**Finding the pressure that gives Mg2Sn (antifluorite) a target minimum optical phonon frequency**

Our aim is a minimum optical phonon frequency of 191 cm⁻¹ for Mg2Sn (antifluorite), within 1 cm⁻¹. The setting to vary is the pressure, and each run is a PBE calculation in VASP. Runs can be done at 0, 1, 2 and 3 GPa, but not at any setting in between or beyond.

Our starting point is 0 GPa, which gives 184 cm⁻¹. The first run used the setting at one end of the range, and its value came out too low. That leaves only settings on one side, so the next run uses 2 GPa. It gives 198 cm⁻¹. A linear estimate from the last two runs points to about 1.0 GPa. We use 1 GPa, the nearest setting we can run, and obtain 191 cm⁻¹. This result is close enough, so no further runs are needed.

All runs from this study are collected in the following table, from first to last.

```
pressure (GPa)  min. optical phonon at Γ (cm⁻¹)
0                                           184
2                                           198
1                                           191
```